For BaCaTi2O6 (P4/mmm), which biaxial strain in the (001) plane brings the density to 4.766 g/cm³, give or take 0.020 g/cm³? We find out by running PET-MAD-S 1.6 in UPET. In this set of calculations, runs are possible at 0, +1.5, +3 and +4.5 % and nowhere in between.

We start at 0 % and get 5.082 g/cm³. So far the result is too high. We know that stretching a crystal usually lowers its density. That points us to +1.5 %, and this run gives 4.975 g/cm³. Going by a straight line through the two latest runs, the target sits at about +4.4 %. We run at +4.5 % and obtain 4.766 g/cm³. This lands close enough to 4.766 g/cm³, and we stop.